Here we look for the share of Si replaced by Ge at which the volume per atom of Pd2Si (P-62m) equals 14.42 Å³, within 0.05 Å³, based on PBE calculations in Quantum ESPRESSO 7.5. Runs are available only at the following settings: 0, 33.3, 66.7 and 100 %.

At 100 %, the starting point, the result is 15.42 Å³. Since the first value, taken at one end of the available settings, was too high, the remaining candidates all lie on a single side. Next comes 33.3 %, and it gives 14.80 Å³. That moved in the right direction, though not far enough. The next run, at 0 %, gives 14.45 Å³. This result is close enough to the target of 14.42 Å³, and the search stops after three runs.